## Determination of the pressure at which Hf2CoNi2Si4 (Imm2) attains a target lattice parameter c

For Hf2CoNi2Si4 (Imm2), the pressure giving a lattice parameter c of 9.37 Å, with a tolerance of 0.08 Å, was searched for. The calculations were carried out at the r2SCAN level using VASP. No runs can be carried out except at 0, 3, 6 and 12 GPa.

The search was started at 0 GPa. The result was 11.14 Å.

A value that is too high has been obtained up to this point. Since pressure usually shortens the lattice parameters, the setting 3 GPa is selected next, and the result is 10.98 Å.

The direction of the last step was correct, but a larger change was required. At 6 GPa, 9.57 Å was obtained.

Although the change was in the right direction, it was insufficient. A run at 12 GPa, further on, yielded 9.37 Å.

This lies within the tolerance, and the search is ended.